Using SCC-DFTB in DFTB+, we look for the biaxial strain in the (001) plane that brings the band gap of Si (diamond) to 1.433 eV, with a tolerance of 0.030 eV. The available settings are limited to -2, -1, 0, +1 and +2 %.

The first run, at 0 %, gives 1.268 eV. The result falls short of the target, but one point alone gives no direction. A second run at -2 % yields 1.421 eV. This is close enough to the target, and no further runs are needed.